Among 14 crystals that contain silver, I searched for one whose formation energy is -0.7314 eV/atom to within 0.0300 eV/atom. Each candidate was calculated separately with PBEsol in the unnamed code. I start from the volume per atom of the candidates, which earlier calculations have already determined. The values are listed below.

```json
[
  {"candidate": "Ag3Au (Fm-3m)", "volume per atom (Å³)": 16.84},
  {"candidate": "CuAgSn2 (P-3m1)", "volume per atom (Å³)": 20.32},
  {"candidate": "Ta2Ag (CdI2 type)", "volume per atom (Å³)": 17.53},
  {"candidate": "Zn3AlAg3Sn (Pm)", "volume per atom (Å³)": 17.30},
  {"candidate": "LaAgSO (P3m1)", "volume per atom (Å³)": 21.41},
  {"candidate": "GaAg2BTe4 (I-4)", "volume per atom (Å³)": 26.60},
  {"candidate": "Zn3InAg3Sn (Pm)", "volume per atom (Å³)": 18.27},
  {"candidate": "Y3Mg3Ag2Au (Amm2)", "volume per atom (Å³)": 22.31},
  {"candidate": "NbAlAgRu (I-4m2)", "volume per atom (Å³)": 15.48},
  {"candidate": "RbCuAgBr4 (I-4m2)", "volume per atom (Å³)": 34.27},
  {"candidate": "CoAgSn2 (Pmn2_1)", "volume per atom (Å³)": 18.41},
  {"candidate": "InAg2Sb (P-6m2)", "volume per atom (Å³)": 22.39},
  {"candidate": "InAgAu2 (P3m1)", "volume per atom (Å³)": 18.23},
  {"candidate": "AgInTe2 (I-42d)", "volume per atom (Å³)": 33.00}
]
```

Earlier results for crystals that contain silver show that those with a larger volume per atom mostly have a lower formation energy. I use this to guide the choice.

Starting candidate: InAgAu2, result 0.0044 eV/atom. Since the value exceeds the target, I took InAg2Sb, whose volume per atom is larger at 22.39 Å³. The result was 0.0077 eV/atom. Against the rule of thumb, InAg2Sb moved away from the target. Since the volume per atom does not decide everything, I carried on. To bring the value down, I picked AgInTe2, with a larger volume per atom (33.00 Å³), and got -0.2207 eV/atom. To bring the value down, I picked RbCuAgBr4, with a larger volume per atom (34.27 Å³), and got -0.7365 eV/atom. This is the crystal the search was meant to find, and no further candidates need checking.